### Search among crystals of space group P-3m1 that contain oxygen for a given volume per atom

Among 17 crystals of space group P-3m1 that contain oxygen, a crystal with a volume per atom of 14.051 Å³ is sought, within a tolerance of 0.400 Å³. Each candidate is calculated in turn, with r2SCAN in VASP.

The mean atomic mass of each candidate, known beforehand, is given in the table below.

| candidate | mean atomic mass (u) |
|---|---|
| La2ScAl3O9 | 36.51 |
| LaTiAl2O6 | 33.67 |
| AlAu2BiO4 | 86.74 |
| Bi2O3 | 93.19 |
| Hf3SnPb2O9 | 80.84 |
| SnSiO4 | 35.13 |
| GaAu2BiO4 | 92.08 |
| CsAu3O2 | 125.97 |
| ScBiO3 | 60.39 |
| Ba2CaTi3O9 | 40.16 |
| ZrHf2O6 | 60.47 |
| Ti3SnPb2O9 | 54.71 |
| ScGa2InO6 | 39.52 |
| BaSr2Ti3O9 | 40.01 |
| YScGa2O6 | 36.93 |
| Ce2HfO6 | 61.64 |
| InAu2BiO4 | 97.72 |

For crystals of space group P-3m1 that contain oxygen, previous results indicate that the volume per atom is mostly larger when the mean atomic mass is higher. This is used to order the candidates. First, La2ScAl3O9 was calculated, giving 10.383 Å³. Too low. Following the rule of thumb, ZrHf2O6 was chosen next for its higher mean atomic mass of 60.47 u, and it gave 10.751 Å³. As the value is too low, the search moved to a higher mean atomic mass, choosing Hf3SnPb2O9 (80.84 u). The calculation gave 13.943 Å³. The result matches the target of 14.051 Å³, so this is the crystal that was looked for. The search took three runs.